The aim here is to find the biaxial strain in the (0001) plane for which Sc4AlN5 (R-3m) has a mean nearest-neighbour distance of 2.2097 Å, within 0.0020 Å, using PET-OMat-S calculations in UPET. Runs are limited to -1, 0, +1 and +2 %, and no intermediate settings are available.

Starting at -1 %, we obtain 2.1964 Å.

Physically, stretching a crystal usually moves its atoms apart. As the value so far is too low, the next run was made with 0 %, which yields 2.2085 Å. With this, the target of 2.2097 Å is met within the tolerance, and the search stops here.